Search among crystals that contain aluminium for a target band gap

The aim is to find, among 12 crystals that contain aluminium, one with a band gap of 3.5 eV within 0.1 eV. Candidates are calculated one at a time with PBEsol in GPAW. The structures used were those relaxed previously with r2SCAN, a separate method.

For all candidates the mean atomic mass is known in advance, as listed here.

| candidate | mean atomic mass (u) |
|---|---|
| Zn2Al3GaO8 (Cm) | 29.2 |
| Nb2AlC (P6_3/mmc) | 56.2 |
| AlGa5N6 (P31m) | 38.3 |
| AlGa2In5Sb5P3 (Pm) | 90.1 |
| AlGa2P3 (C2) | 43.2 |
| AlTlAg2S4 (I-4) | 71.9 |
| AlIn7P8 (P-42m) | 67.4 |
| Al2Ga2SbAs2P (Aem2) | 62.0 |
| AlGaIn2As4 (Cm) | 78.3 |
| Al2In4As3P3 (Cm) | 69.2 |
| AlGaIn6S8 (Amm2) | 65.1 |
| ScAl3N4 (Cm) | 22.7 |

Earlier results for crystals that contain aluminium show that those with a higher mean atomic mass mostly have a smaller band gap. This guides the choice of candidates.

The search begins with AlGa2In5Sb5P3. Its band gap is calculated as 0.0 eV. The result falls short of the target, so the search turns to a lower mean atomic mass. With ScAl3N4, whose mean atomic mass is 22.7 u, the value is 3.4 eV. This crystal is the one sought, and the search ends here.